### Finding the share of Cl replaced by Br that gives MgCl2 (single layer) a target lattice parameter b

Using PBEsol in VASP 6.6.1, the share of Cl replaced by Br was adjusted from run to run to bring the lattice parameter b of MgCl2 (single layer) to 6.439 Å, within 0.020 Å. The available settings are limited to 0, 25, 75 and 100 %.

Run 1 is at 0 % and gives 6.225 Å. An undershoot at the very first run, which used the outermost setting, leaves a single direction open. Moving one step in that direction, to 75 %, gives 6.430 Å. As this is close enough to the target of 6.439 Å, no further runs were needed.